## Screening crystals of four elements for a chosen minimum direct gap

I looked for a crystal among 11 crystals of four elements whose minimum direct gap is 3.053 eV to within 0.100 eV, computing one at a time with PBE+D3(BJ) in VASP 6.6.1.

Here are the candidates with their volume per atom, taken from earlier calculations:

<table>
<tr><th>candidate</th><th>structure</th><th>volume per atom (Å³)</th></tr>
<tr><td>AgSbH4O4</td><td>P2/m</td><td>10.838</td></tr>
<tr><td>ScAuSeS</td><td>Pmm2</td><td>19.833</td></tr>
<tr><td>Mo3Te2Se3S</td><td>Cm</td><td>21.069</td></tr>
<tr><td>AlGaSbAs</td><td>P3m1</td><td>25.712</td></tr>
<tr><td>WMoSe2S2</td><td>R3m</td><td>18.506</td></tr>
<tr><td>MgCdH4O4</td><td>C2/m</td><td>8.959</td></tr>
<tr><td>ZrPtSe2S2</td><td>P3m1</td><td>21.914</td></tr>
<tr><td>InSb3Se3S3</td><td>R3m</td><td>24.572</td></tr>
<tr><td>AlB5PN5</td><td>Amm2</td><td>10.370</td></tr>
<tr><td>ZrSb2H2O6</td><td>P-3m1</td><td>15.285</td></tr>
<tr><td>W3MoSe2S6</td><td>P3m1</td><td>17.954</td></tr>
</table>

Going by past results for crystals of four elements, those with a larger volume per atom mostly show a smaller minimum direct gap, and the candidate is chosen accordingly. I started with AgSbH4O4. Its minimum direct gap comes out as 1.169 eV. Too low. A smaller volume per atom should help, so the next candidate is MgCdH4O4, with a volume per atom of 8.959 Å³. It gives 2.959 eV. So this one matches 3.053 eV, and the search ends here.